## Selecting from crystals of space group C2 by formation energy

This search looks through 11 crystals of space group C2 for a formation energy of -1.575 eV/atom, within 0.060 eV/atom. I ran PBE calculations in VASP 6.6.1 for one candidate after another. For each candidate, the mean nearest-neighbour distance from earlier calculations is as follows.

| candidate | mean nearest-neighbour distance (Å) |
|---|---|
| SiGe3O8 | 1.7092 |
| CuAuSn4Pb4 | 2.8576 |
| Al2AsP | 2.4144 |
| Y2Sc4AlGa3In2N12 | 2.1624 |
| Cd4Sb6ICl | 2.8071 |
| Sb2AsPO8 | 1.7185 |
| Al5In3As2P6 | 2.4399 |
| GaInAsP | 2.4796 |
| Ga3In2As5 | 2.5305 |
| Mg3Zn2CdHg2Te8 | 2.7462 |
| GaIn10Sn | 3.3123 |

I guide the choice by a trend seen in earlier results for crystals of space group C2: those with a larger mean nearest-neighbour distance mostly have a higher formation energy.

My first calculation was for Mg3Zn2CdHg2Te8. It gave -0.531 eV/atom.

The result is above the target. Next came Sb2AsPO8, with a smaller mean nearest-neighbour distance of 1.7185 Å, which gave -1.538 eV/atom.

That matches the target of -1.575 eV/atom within the tolerance, so this is the crystal I was after.